At which biaxial strain in the (001) plane does the density of Ba3HfTi2O9 (Cm) reach 7.077 g/cm³, within 0.010 g/cm³? We answer this with PBEsol calculations in VASP. The settings you can choose from are -2.25, -1.5, -0.75 and 0 %, and nothing in between can be run.

The calculation at 0 % comes out at 6.960 g/cm³. We move to -0.75 %, since the value so far is too low and stretching a crystal usually lowers its density. This run gives 7.039 g/cm³. We are closer now, but still short of the target. Going further to -2.25 % gives 7.186 g/cm³. With the target bracketed by -2.25 % and -0.75 %, the next setting is -1.5 %. It gives 7.112 g/cm³. The target of 7.077 g/cm³ sits between the results for -1.5 % and -0.75 %, but no setting lies between these two, and neither result is within the tolerance. The closest is -1.5 %, with 7.112 g/cm³. A straight line through both results hits the target at about -1.14 %.